The mean nearest-neighbour distance of NaH (rock salt) depends on the biaxial strain in the (001) plane. The setting at which it reaches 2.342 Å, within 0.003 Å, is located here by calculations with PBEsol in VASP. It should be understood that results can be obtained solely at -2.25, -1.5, -0.75 and 0 %.

The initial run is made at 0 %. It gives 2.396 Å. The next run uses -1.5 % and gives 2.360 Å. This setting was chosen because the value so far was too high, and stretching a crystal usually moves its atoms apart. A straight line through the last two runs reaches the target at about -2.25 %. The nearest available setting is -2.25 %, which gives 2.342 Å. The deviation from the target is within the tolerance, and the search ends here.